This entry finds the biaxial strain in the (111) plane at which the volume per atom of MgO (rock salt) reaches 9.735 Å³, within 0.030 Å³. Calculations with rigid-ion Morse in LAMMPS supply each value. Only the settings -1.5, 0, +1.5 and +3 % are available for this search.

The first run, at +3 %, gives 9.915 Å³. So far the result is too high, and stretching a crystal usually gives it more volume. The next run therefore uses 0 % and yields 9.530 Å³. A linear estimate from the last two runs puts the target near +1.6 %. The run at +1.5 %, the closest setting available, gives 9.723 Å³. With this result inside the tolerance, the search concludes after three runs.